There are 11 sheets that contain hafnium to choose from. We want one whose work function is 5.8 eV, to within 0.1 eV. The work function is calculated for each candidate in turn, with the unnamed code at the PBE+D3(BJ) level. We already have mean nearest-neighbour distances for all candidates from earlier calculations. They are listed below.

| candidate | form | mean nearest-neighbour distance (Å) |
|---|---|---|
| Hf3SnSe2S6 | single layer | 2.58 |
| Zr2HfTaS8 | 2 layers | 2.50 |
| HfTaSe4 | 2 layers | 2.61 |
| HfTe2 | 2 layers | 2.88 |
| Hf2Te2SeS | 4 layers | 2.67 |
| ZrHf2Nb2S10 | single layer | 2.51 |
| Hf3SnSe8 | single layer | 2.69 |
| Hf3TiSe8 | 2 layers | 2.62 |
| Hf4Te6SeS | single layer | 2.74 |
| ZrHfTe2Se2 | single layer | 2.74 |
| HfVS4 | 2 layers | 2.41 |

The choice is guided by earlier results for sheets that contain hafnium. They show that a larger mean nearest-neighbour distance mostly comes with a smaller work function. The first candidate is Hf3SnSe8. Its work function comes out as 5.6 eV. Below target. The next choice is Hf3TiSe8, with a smaller mean nearest-neighbour distance of 2.62 Å. Its result is 5.3 eV. With Hf3TiSe8, the value moved away from the target. This shows that the mean nearest-neighbour distance is only a rough guide. Since the value is too low, we look for a smaller mean nearest-neighbour distance. Zr2HfTaS8 has 2.50 Å. It gives 5.3 eV. This is too low. So we pick a crystal with a smaller mean nearest-neighbour distance: HfVS4, at 2.41 Å. It gives 5.8 eV. This is the crystal the search was after. It took four runs to find it.